We look for a crystal among 11 films that contain zinc with an ionisation energy of 3.35 eV. A result within 0.04 eV counts. Each candidate is calculated on its own with PBEsol in the unnamed plane-wave code.

For each candidate, the band gap is already known from earlier calculations. The table shows these values.

```json
[
  {"candidate": "ZnBeS2(11-20)", "crystal structure": "R3m", "film": "7.2 Å", "band gap (eV)": 3.0},
  {"candidate": "MgZn4S5(100)", "crystal structure": "Imm2", "film": "3.8 Å", "band gap (eV)": 3.0},
  {"candidate": "ZnCd3HgTe5(010)", "crystal structure": "Cm", "film": "4.5 Å", "band gap (eV)": 1.9},
  {"candidate": "MgZn2Te3(100)", "crystal structure": "Imm2", "film": "4.4 Å", "band gap (eV)": 2.6},
  {"candidate": "ZnHgTeSe(11-20)", "crystal structure": "R3m", "film": "4.3 Å", "band gap (eV)": 1.6},
  {"candidate": "Zn2CuGeO4(110)", "crystal structure": "–", "film": "8 Å, Ge at the surface", "band gap (eV)": 0.4},
  {"candidate": "MgZn2CdS4(11-20)", "crystal structure": "P3m1", "film": "5.9 Å", "band gap (eV)": 2.5},
  {"candidate": "Zn5Te2S3(100)", "crystal structure": "C2", "film": "8.9 Å", "band gap (eV)": 1.3},
  {"candidate": "EuZn2P2(11-20)", "crystal structure": "P-3m1", "film": "4.0 Å", "band gap (eV)": 0.3},
  {"candidate": "Zn4HgTe2Se3(11-20)", "crystal structure": "R3m", "film": "8.3 Å", "band gap (eV)": 1.4},
  {"candidate": "Mg2Zn3TeSe4(11-20)", "crystal structure": "R3m", "film": "6.2 Å", "band gap (eV)": 2.1}
]
```

Among films that contain zinc, a larger band gap mostly goes with a higher ionisation energy. This is known from earlier results. It guided my choice.

First we calculate Zn5Te2S3(100). It gives 5.42 eV.

The value is too high, so the next crystal needs a smaller band gap. We try EuZn2P2(11-20) (0.3 eV) and get 3.36 eV.

This is within the tolerance. So this crystal is the one, found after two runs.